For PtSi (Pnma), we look for the share of Si replaced by Ge at which the density equals 12.81 g/cm³ to within 0.05 g/cm³. Each run uses PBE in CP2K 2026.2. Runs are possible only at 0, 25, 50, 75 and 100 %, so the answer is limited to these settings.

We start at 100 % and obtain 13.05 g/cm³. Run one was made at the edge of the available settings. Its value was too high, which leaves settings on one side only. Setting 50 % comes next and gives 12.55 g/cm³.

Drawing a straight line through the last two points gives about 76 %. The nearest setting we can use, 75 %, yields 12.81 g/cm³. The result is close enough to 12.81 g/cm³, and no further runs are needed.

Every run described above appears in the following table, in order of execution.

```
share replaced (%)  density (g/cm³)
100                           13.05
50                            12.55
75                            12.81
```